Which of 10 crystals that contain gallium has a band gap of 1.405 eV, to within 0.060 eV? Each candidate is calculated in turn with TPSS in VASP. These calculations start from structures that had already been relaxed with PBEsol. Known values of mean atomic mass for the candidates are as follows.

| candidate | structure | mean atomic mass (u) |
|---|---|---|
| Al2GaIn2P5 | Cm | 50.8 |
| AlGaAsN | Cm | 46.4 |
| AlGa2InAs4 | I-42m | 72.6 |
| ScAl2GaN4 | R3m | 28.1 |
| InGaZnO4 | R3m | 44.8 |
| Al4GaAs5 | R3m | 55.2 |
| Ga3InSbAs3 | Amm2 | 83.8 |
| GaAuTeSe | R3m | 118.3 |
| AlGaB2N4 | Cm | 21.8 |
| Ga2In3As4P | R3m | 81.5 |

Among crystals that contain gallium, a higher mean atomic mass has mostly gone with a smaller band gap in earlier results. The search uses this to pick the next candidate.

1. The first candidate is AlGaAsN, with a band gap of 0.000 eV.
2. The value is below the target. The next candidate has a lower mean atomic mass: AlGaB2N4, at 21.8 u, which gives 3.937 eV.
3. On a linear estimate, the target corresponds to a mean atomic mass near 37.6 u. Among the remaining crystals InGaZnO4 is closest, at 44.8 u, and its result is 1.307 eV.
4. This is too low, so a crystal with a lower mean atomic mass is tried next: ScAl2GaN4, whose mean atomic mass is 28.1 u. It gives 1.396 eV.

The search is complete after four runs, as this is the crystal sought.